Calculations with PET-OMAD-S in UPET, made for one candidate at a time, are to find which of 8 crystals with the Heusler structure that contain tin has an elastic constant C12 of 147.3 GPa, within 2.0 GPa.

Previous calculations provide the mean nearest-neighbour distance for all candidates.

```
candidate  mean nearest-neighbour distance (Å)
MgInSn2                                  3.182
Ni2AgSn                                  2.632
MgNi2Sn                                  2.638
YAg2Sn                                   2.991
YCu2Sn                                   2.831
ZrNi2Sn                                  2.696
HfNi2Sn                                  2.685
YAu2Sn                                   2.999
```

Previous results for crystals with the Heusler structure that contain tin show mean nearest-neighbour distance and elastic constant C12 mostly moving in opposite directions, those with a larger mean nearest-neighbour distance having a lower elastic constant C12. This guides the selection. The search starts with YAu2Sn, which gives 93.8 GPa. This is too low, so a crystal with a smaller mean nearest-neighbour distance comes next: HfNi2Sn, with a mean nearest-neighbour distance of 2.685 Å. It gives 136.0 GPa. To raise the value, a crystal with a smaller mean nearest-neighbour distance is needed. Ni2AgSn, with 2.632 Å, gives 146.2 GPa. This crystal is therefore the one sought, and the search ends.